Question: at which biaxial strain in the (10-10) plane does the volume per atom of AlInO3 (R32) reach 10.76 Å³, within 0.02 Å³? I answer it with PBE calculations in GPAW. The settings available to me are -3.6, -2.4, -1.2 and 0 %, and no others.

I start at -3.6 %, which gives 10.47 Å³.
The last result is too low, and stretching a crystal usually gives it more volume. I therefore chose -2.4 % as the next setting. Result: 10.61 Å³.
From a straight line through the last two runs the target should lie at about -1.1 %. At -1.2 %, the closest I can use, I get 10.75 Å³.
That is within the tolerance, so I stop here after three runs.